The aim is to find, among 9 crystals that contain palladium, one with a bulk modulus of 146.87 GPa to within 2.00 GPa. Each candidate was calculated in turn with SevenNet-l3i5 in SevenNet 0.13.0.

From earlier calculations, the candidates have the following formation energies:

```
candidate	structure	formation energy (eV/atom)
Co3Ni7PdPt	Pmmm	0.04
EuPd2AsP	P4mm	-0.86
NiPdPt2Ge4	Pm	-0.45
Ni3Pd2	C2/m	0.03
TiV3CoPd3Si4	Pm	-0.60
Pd4Si3Ge	Pm	-0.52
Ni6Pd2Si3Ge	Pm	-0.51
NiPd3Si3Ge	Pm	-0.49
FeCoNiPd	Pmmm	0.00
```

Going by earlier results for crystals that contain palladium, candidates with a higher formation energy should mostly have a higher bulk modulus, so the choice is made on that basis. First up is Ni6Pd2Si3Ge: its bulk modulus comes out at 151.26 GPa. Above the target, hence a lower formation energy: Pd4Si3Ge, with -0.52 eV/atom, gives 145.58 GPa. So this is the one, and the search is complete after two runs.